# Ga3InSe3S (P3m1): solving for the pressure that yields a given lattice parameter c

At what pressure does Ga3InSe3S (P3m1) reach a lattice parameter c of 15.4319 Å, to within 0.0500 Å? To find out, we run r2SCAN+D3(BJ) calculations in GPAW at several settings. Calculations are possible at 0, 1.5, 3, 4.5 and 6 GPa, and at no other settings.

The first run, at 0 GPa, gives 16.1599 Å. The current result is too high. It is known that pressure usually shortens the lattice parameters, so the search continues with 1.5 GPa. This gives 15.7104 Å. A linear estimate from the last two runs suggests 2.4 GPa. The nearest setting on offer is 3 GPa, and it gives 15.4377 Å. This is within the tolerance of the target, so the search stops here.